# Search over biaxial strain in the (0001) plane for a target band gap in MgZnO2 (R-3m)

For MgZnO2 (R-3m), we vary the biaxial strain in the (0001) plane until the band gap matches 3.10 eV within 0.01 eV. All runs use SCAN in GPAW. All calculations use structures that we first relax with PBEsol. The available settings are limited to 0, +0.8, +1.6 and +2.4 %.

A first run at 0 % gives a value of 3.30 eV. The result at the extreme setting exceeds the target, which leaves settings on a single side. Of these, +1.6 % is the next to run, and it returns 3.17 eV. The last two runs define a straight line that meets the target at about +2.46 %. We therefore calculate at +2.4 %, the nearest option, which gives 3.10 eV. This satisfies the tolerance, and the search concludes.